**Finding the pressure that gives Li3Sb (Fm-3m) a chosen lattice parameter a**

At which pressure does the lattice parameter a of Li3Sb (Fm-3m) reach 6.314 Å, within 0.010 Å? Calculations with SCAN in VASP 6.6.1 answer this. The possible settings are 0, 1.5, 3 and 4.5 GPa. Values between them were not calculated.

The first run is made at 0 GPa. The result is 6.543 Å. The result so far was too high. Since pressure usually shortens the lattice parameters, the next run used 3 GPa. It gave 6.380 Å. By a linear estimate, the target lies at about 4.2 GPa. The run is made at 4.5 GPa, the nearest possible setting. It yields 6.313 Å. This is within the tolerance, and the search ended.